There are 14 crystals that contain copper to choose from. We want one whose maximum zone-centre phonon frequency without LO shift is 715.18 cm⁻¹, to within 20.00 cm⁻¹. The maximum zone-centre phonon frequency without LO shift is calculated for each candidate in turn, with UPET 0.3.1 at the PET-MAD-S 1.6 level.

Earlier calculations give the mean nearest-neighbour distance of each candidate. The table below lists them.

| candidate | structure | mean nearest-neighbour distance (Å) |
|---|---|---|
| ZrAl4Cu | Cmme | 2.5801 |
| CuSbS2 | P3m1 | 2.3916 |
| CuSbS2 | C2/m | 2.5496 |
| CuAuSn8 | C222 | 2.7870 |
| Cu3SbS4 | I-43m | 2.4752 |
| LiCuIBr | R3m | 2.5361 |
| InCu3PdBi | P-6m2 | 2.5855 |
| Ba2CuClO2 | R-3m | 2.3092 |
| Be2AlCuS4 | I-42m | 2.1693 |
| Cu2Se | Pn-3m | 2.2434 |
| CuAu2Pt3 | C2/m | 2.7004 |
| AlCuSn | Fmmm | 2.6717 |
| Cu6SeC | P-6m2 | 2.1620 |
| CuAg2Sn | Heusler | 2.8328 |

Among crystals that contain copper, a larger mean nearest-neighbour distance mostly goes with a lower maximum zone-centre phonon frequency without LO shift. This comes from earlier results. It helps us pick the next candidate.

The search begins with Ba2CuClO2, which gives 651.78 cm⁻¹.

Since the value is too low, we look for a smaller mean nearest-neighbour distance. Cu2Se has 2.2434 Å. It gives 324.94 cm⁻¹.

The result for Cu2Se does not follow the trend. The mean nearest-neighbour distance is not the only thing that counts. Since the value is too low, we look for a smaller mean nearest-neighbour distance. Cu6SeC has 2.1620 Å. It gives 707.03 cm⁻¹.

This is the crystal the search was after. It took three runs to find it.